Searching crystals that contain niobium for a given density

The search covers 9 crystals that contain niobium. Target: a density of 11.60 g/cm³, within 0.20 g/cm³. Each candidate is calculated in turn, with PET-OMat-S in UPET. The mean atomic mass of all candidates is already at hand:

| candidate | structure | mean atomic mass (u) |
|---|---|---|
| Ti2NbMoN4 | P4/mmm | 42.58 |
| Ta2Nb2WMoC3N3 | Cm | 75.46 |
| Zr2Hf2NbN5 | R-3m | 70.24 |
| NbWMoC3 | P3m1 | 68.12 |
| NbMo3N4 | P4/mmm | 54.60 |
| HfNb2C | P6_3/mmc | 94.08 |
| NbWCN | P4/mmm | 75.69 |
| HfNbCrN3 | I4mm | 60.90 |
| NbAlCoNi | P4mm | 59.38 |

For crystals that contain niobium, mean atomic mass and density tend to rise together. Earlier results show a higher mean atomic mass mostly paired with a higher density. This steers the choice. First up: NbMo3N4, with a calculated density of 8.70 g/cm³. That is too low. The next candidate has a higher mean atomic mass: NbWCN, at 75.69 u. It gives 11.62 g/cm³. This is the crystal sought. The search ends after two runs.